Here I determine the strain along [100] under uniaxial stress at which SiO2 (I4/mmm) reaches a volume per atom of 17.27 Å³, within 0.01 Å³, by calculation with Vashishta in LAMMPS. I can only carry out calculations at -3, -2, -1 and 0 % and at no other setting.

Starting at −3 %, I get 17.19 Å³.

−1 % is the next setting I try, because the value is too low and stretching a crystal usually gives it more volume. It yields 17.34 Å³.

A linear estimate from the last two runs puts the target at about −1.9 %. I use the nearest setting, −2 %, and obtain 17.26 Å³.

This is within the tolerance, so the search ends here after three runs.